Which of 10 crystals of three elements has a band gap of 1.56 eV, within 0.09 eV? We calculate band gap for one candidate at a time, at the r2SCAN+D3(BJ) level with GPAW. Crystal structures were relaxed beforehand with PBEsol. Each candidate's mean atomic mass, available beforehand, is tabulated below.

```json
[
  {"candidate": "Ga2AsP (P-4m2)", "mean atomic mass (u)": 61.34},
  {"candidate": "NaLiGe2 (Imm2)", "mean atomic mass (u)": 43.80},
  {"candidate": "Ga6As5P (P3m1)", "mean atomic mass (u)": 68.66},
  {"candidate": "Li8TeS3 (Pm-3m)", "mean atomic mass (u)": 23.28},
  {"candidate": "GaInSb2 (R3m)", "mean atomic mass (u)": 107.02},
  {"candidate": "ZnGeO3 (R3c)", "mean atomic mass (u)": 37.20},
  {"candidate": "CuBiS2 (Pnma)", "mean atomic mass (u)": 84.16},
  {"candidate": "Ga2AsP (R3m)", "mean atomic mass (u)": 61.34},
  {"candidate": "GaInP2 (P-4m2)", "mean atomic mass (u)": 61.62},
  {"candidate": "GaAlAs2 (F-43m)", "mean atomic mass (u)": 61.64}
]
```

Among crystals of three elements, a higher mean atomic mass has mostly gone with a smaller band gap in earlier results. The choice of candidates follows this trend.

First in line is GaAlAs2, with a band gap of 1.30 eV. Next is Ga2AsP (P-4m2), whose mean atomic mass of 61.34 u is lower. Its result is 1.54 eV. With this, the crystal sought is found after two runs.